Finding the biaxial strain in the (0001) plane that gives AlN (wurtzite) its wanted band gap

Which biaxial strain in the (0001) plane gives AlN (wurtzite) a band gap of 3.954 eV, within 0.020 eV, is the question here, and calculations with PBEsol in FLEUR settle it. We restrict the runs to -0.75, 0, +0.75 and +1.5 %, and no intermediate settings are computed.

A first run at 0 % returns 4.095 eV. The first value is too high, but the way down is not yet clear. A run at +0.75 % gives 3.940 eV. This meets the target of 3.954 eV within the tolerance, so no further runs are needed. Between the runs, an interpolation places the exact value of 3.954 eV at about +0.682 %.